**Exercise: finding a wanted band gap among crystals of three elements**

There are 10 candidates, all of them crystals of three elements. We want one with a band gap of 1.581 eV, accurate to 0.100 eV. The calculations use mBJ, run in VASP. The crystal structures were relaxed beforehand with r2SCAN. Each candidate's mean atomic mass is given below. These values are known before the search begins.

| candidate | structure | mean atomic mass (u) |
|---|---|---|
| CdCO3 | Pnma | 34.48 |
| AlGa5As6 | Cm | 68.76 |
| Zn3SO2 | Cmc2_1 | 43.37 |
| LaYO3 | P3m1 | 55.16 |
| CdHgS2 | R3m | 94.28 |
| VGaO4 | P2/c | 30.78 |
| CsTlCl3 | Fm-3m | 88.73 |
| Cd4TeSe3 | P-43m | 101.77 |
| SrSnO3 | Cmcm | 50.87 |
| Ca3ZnO4 | Pm-3m | 31.20 |

Among crystals of three elements, a higher mean atomic mass mostly goes with a smaller band gap. This is known from earlier results. It helps us choose the next candidate.

A first calculation for CdHgS2 yields a band gap of 1.368 eV.

Too low. Next comes CsTlCl3, with a lower mean atomic mass of 88.73 u. It yields 1.504 eV.

The result agrees with the target 1.581 eV within the tolerance. The search ends with this crystal after two runs.